## Pressure needed for a target volume per atom in H2C4SN (P2_1/c)

The question is which pressure brings the volume per atom of H2C4SN (P2_1/c) to 10.24 Å³, within 0.10 Å³. It is answered with HSE06+D3 in VASP. The data set covers 0, 1.5, 3, 4.5 and 6 GPa and no other settings.

The search begins at 0 GPa, with a result of 12.10 Å³.

The last value was too high. It is known that pressure lowers the volume per atom. The next run therefore uses 1.5 GPa, and the result is 10.91 Å³.

A linear estimate from the last two runs gives about 2.3 GPa. We run at the nearest setting, 3 GPa, and get 10.24 Å³.

The target is met within the tolerance. The search ends after three runs.